# Biaxial strain in the (11-20) plane required for a given strain normal to the plane of TiSi4C5 (R3m)

This search looks for the biaxial strain in the (11-20) plane that gives TiSi4C5 (R3m) a strain normal to the plane of -1.307 %, allowing 0.100 %. All runs are done in MACE 0.3.16 with MACE-MPA-0. Runs are possible only at the following settings: -2.4, -1.2, +1.2 and +2.4 %.

Starting point: +1.2 %, with a result of -0.688 %. So far the result is too high. It is known that a crystal that is stretched in a plane usually gets thinner across it. The next setting is therefore +2.4 %, and it yields -1.308 %. This is within the tolerance of the target, and the search stops after two runs.